## Tuning the uniaxial stress of CoIr3Ru2 (Amm2) through the strain along [100] under uniaxial stress

The aim of this part of the work was to locate the strain along [100] under uniaxial stress for which the uniaxial stress of CoIr3Ru2 (Amm2) equals −5.39 GPa within a tolerance of 0.50 GPa. The calculations were carried out with SevenNet-0 in SevenNet 0.13.0. Since runs are possible only at -2, -1, +1 and +2 %, the answer is restricted to these values.

We began at −1 %, where the calculation yields −2.52 GPa.
It is known that more stretching needs more tensile stress. As the current result was too high, this pointed to −2 % as the next setting, and the run there gave −5.26 GPa.
The result is thus within the tolerance, and the search concluded after two runs in total.